### Value of the biaxial strain in the (001) plane for a chosen band gap in P3N5 (Imm2)

At which biaxial strain in the (001) plane does the band gap of P3N5 (Imm2) reach 3.131 eV, within 0.005 eV? rSCAN calculations in VASP answer this. Calculations are available only at the following settings: -3.6, -2.4, -1.2 and 0 %.

The search begins at −2.4 %, with a result of 3.187 eV. This is too high, and one run does not show which way to go. A second run at 0 % gives 3.224 eV. The change moved away from the target. A run on the other side, at −3.6 %, gives 3.128 eV. With this value inside the tolerance, the search is complete after three runs.